The aim is to find the shear strain between [001] and [110] at which GaP (zinc blende) has a mean nearest-neighbour distance of 2.339 Å, within 0.001 Å. Each run is a PBEsol calculation in VASP 6.6.1. The available settings are 0, +1.5, +3 and +4.5 %, and runs at any other setting are not possible.

At 0 %, the result is 2.354 Å. Because the first run sat at the edge of the range and its value was too high, the search can only move in one direction. +3 % is next and yields 2.339 Å. This is within the tolerance, and the search ends after two runs.